Among 9 crystals of space group P-3m1, we search for one with a density of 4.4 g/cm³ within 0.3 g/cm³, calculating each candidate separately with r2SCAN in VASP. The mean atomic mass of each candidate is already known and listed below.

```
candidate   mean atomic mass (u)
IrRu3                      123.9
Hf3Nb2MoN6                  75.1
Ba2NF                       76.9
ZrMo3C2N2                   53.9
ZnCd5O6                     60.3
Ba3CaRu2S9                  62.8
Sb2O3                       58.3
Ti2W2SiC3                   65.9
Sc9InSn2B3                  52.6
```

Earlier results for crystals of space group P-3m1 show that those with a higher mean atomic mass mostly have a higher density. This guides the choice of the next candidate.

To start, we take IrRu3, which gives 15.0 g/cm³.

Too high, then. Next is Sb2O3, whose mean atomic mass of 58.3 u is lower, and it yields 6.9 g/cm³.

To bring the value down, Sc9InSn2B3 is calculated (mean atomic mass 52.6 u, lower): 4.3 g/cm³.

This is the crystal we were looking for, so the search ends.